## Screening crystals that contain gallium for a target shear modulus

This search covers 13 crystals that contain gallium. The target shear modulus is 86.5 GPa, within 3.0 GPa. Candidates are calculated one after the other with MACE-MPA-0 in MACE 0.3.16.

Table: formation energy for each candidate, from earlier calculations.

```
candidate,formation energy (eV/atom)
Sc2AlGaN4 (I-4),-1.2406
Al2Ga4As5P (P3m1),-0.4088
Nb6GaPb (Pm-3),-0.0514
Al2GaSb3As4P2 (Cm),-0.1064
GaInSbAs (Pmm2),-0.1878
BaCaAl2Ga6 (C222),-0.3739
BaSrAl4Ga4 (C2/m),-0.3809
GdGaO3 (cubic perovskite),-2.6091
Ga3Ru5 (Cmmm),-0.1045
ScGaIn6O12 (R3),-1.9793
TiMnGa2 (Pmmm),-0.3126
AlGaBi2 (Pmc2_1),0.0382
Lu4Al3GaO12 (R3),-3.2358
```

Earlier results for crystals that contain gallium show a trend. Those with a higher formation energy mostly have a lower shear modulus. This guides the choice of candidates.

1. Run 1 is for Nb6GaPb. It gives 62.2 GPa.
2. The result is too low. Next is a crystal with a lower formation energy: Sc2AlGaN4, with −1.2406 eV/atom. It gives 48.6 GPa.
3. This step went away from the target, although the rule of thumb said otherwise. So the formation energy does not explain everything. Sc2AlGaN4 is set aside, and the search continues. Since the value is too low, the next candidate should have a lower formation energy. Lu4Al3GaO12 (−3.2358 eV/atom) is chosen and gives 83.5 GPa.

It matches 86.5 GPa within the tolerance. The search ends with this crystal.